**The share of S replaced by Se at which SnS2 (single layer) reaches a given lattice parameter a**

At what share of S replaced by Se does the lattice parameter a of SnS2 (single layer) come to 3.6812 Å, within 0.0040 Å? This is answered by calculations with LDA, carried out in GPAW 26.7.0. Calculations exist at 0, 37.5, 50, 75 and 100 %. Settings in between were not run.

The first run, at 37.5 %, gives 3.6687 Å. Since the value is too low and the direction is not yet known, a second run is made at 0 %. The result is 3.6118 Å.

The last two runs define a straight line that meets the target at about 46 %. The nearest setting available is 50 %, where the calculation gives 3.6883 Å. The search ends without a match. Of the available settings, 37.5 % and 50 % are neighbours, and their results fall on either side of 3.6812 Å. Neither lies within the tolerance. The nearer one is 50 %, at 3.6883 Å. Interpolating linearly between them gives about 45 % for the target.